Calculations with LDA, run in SIESTA, were set up to find the biaxial strain in the (001) plane at which the band gap of SrCaTi2O6 (I-42m) reached 2.04 eV, give or take 0.01 eV. The calculations started from structures that had already been relaxed with PBEsol. Only a fixed set of settings was available for the simulations: -1.6, -0.8, 0, +0.8 and +1.6 %.

The search began at 0 %, which gave 2.16 eV. The value was above the target, but one run gave no direction, so the next was made at +0.8 %, giving 2.10 eV. According to a linear estimate from the last two points, the target lay at about +1.60 %. The run at +1.6 %, the nearest setting, gave 2.04 eV. The value was within the tolerance of the target, which ended the search after three runs.

All of these runs are collected in the following table, in the order they were carried out.

```
strain (%)  band gap (eV)
0                    2.16
0.8                  2.10
1.6                  2.04
```